Question: at what pressure does the band gap of SrZr2PbO6 (Pmm2) reach 3.336 eV, within 0.005 eV? I answered this with PBE calculations in VASP 6.6.1. The setting can only take the values 0, 2.5, 5 and 7.5 GPa.

Starting at 2.5 GPa gives 3.357 eV.
The value is above target. To find the direction, a second run at 5 GPa gives 3.392 eV.
A straight line through the last two runs hits the target at about 1.0 GPa. The nearest available setting is 0 GPa, which gives 3.333 eV.
That is within the tolerance of the target, so the search stops here after three runs.